Among 13 crystals of space group I-4m2, one with a band gap of 3.7 eV (tolerance 0.3 eV) is sought. Candidates are calculated one after the other with G0W0@PBE in VASP. Structural relaxation had been done separately, with PBE, prior to the calculations reported here. For all candidates, the mean atomic mass is known in advance. The values are as follows.

| candidate | mean atomic mass (u) |
|---|---|
| ZrHfTiSiO8 | 39.5 |
| KGaF4 | 30.8 |
| Al3SbAs2 | 58.8 |
| AlGa2SbAs2 | 73.0 |
| Al3As2P | 43.6 |
| AlIn2P3 | 58.3 |
| AlIn2SbP2 | 73.4 |
| Hf2SiSnO8 | 52.6 |
| Zr2TiSiO8 | 32.2 |
| ZrTiO4 | 33.8 |
| KScF4 | 26.7 |
| Si2Ge | 42.9 |
| Si2Ge3Sn | 65.5 |

Since earlier results for crystals of space group I-4m2 show that a higher mean atomic mass mostly goes with a smaller band gap, the mean atomic mass serves as a guide in this search. Starting with Al3As2P, we obtain a band gap of 2.1 eV. To bring the value up, we go to a lower mean atomic mass. The candidate ZrTiO4, at 33.8 u, gives 3.7 eV. This is the crystal that was looked for, so the search ends here.